Finding a target maximum zone-centre phonon frequency without LO shift among crystals that contain ruthenium

Which of 11 crystals that contain ruthenium has a maximum zone-centre phonon frequency without LO shift of 292 cm⁻¹, within 20 cm⁻¹? The maximum zone-centre phonon frequency without LO shift is calculated with PBEsol in the unnamed code, one candidate at a time. Listed below is the mean nearest-neighbour distance for each candidate, taken from earlier calculations.

| candidate | structure | mean nearest-neighbour distance (Å) |
|---|---|---|
| TiNbRuMo | F-43m | 2.70 |
| SrRu2O6 | P-31m | 1.99 |
| HfNbRu2N4 | P3m1 | 2.02 |
| CuRu | WC type | 2.61 |
| CuRu3 | P-6m2 | 2.60 |
| Ba2RuSnO6 | Fm-3m | 2.18 |
| Sr2HfRuO6 | I4/m | 2.11 |
| NbGa2Ru | I-4m2 | 2.74 |
| Ta2NbRu3 | P4/mmm | 2.68 |
| TiAlRu | I4mm | 2.60 |
| TaNbRu2 | P4mm | 2.69 |

Guiding the choice is a trend from earlier results for crystals that contain ruthenium: those with a larger mean nearest-neighbour distance mostly have a lower maximum zone-centre phonon frequency without LO shift. A first calculation, for Sr2HfRuO6, returns 814 cm⁻¹. That is too high, so a crystal with a larger mean nearest-neighbour distance is next: NbGa2Ru, whose mean nearest-neighbour distance is 2.74 Å. It gives 243 cm⁻¹. Drawing a straight line through the last two points suggests a mean nearest-neighbour distance of roughly 2.69 Å, so TaNbRu2 (2.69 Å) is next. It gives 219 cm⁻¹. Contrary to the rule of thumb, TaNbRu2 takes the result away from the target, showing that mean nearest-neighbour distance is not the whole story. Searching continues. With the value too low, CuRu3 is tried next for its smaller mean nearest-neighbour distance of 2.60 Å. Result: 285 cm⁻¹. This is the crystal that was looked for. It meets 292 cm⁻¹, and the search needed four runs.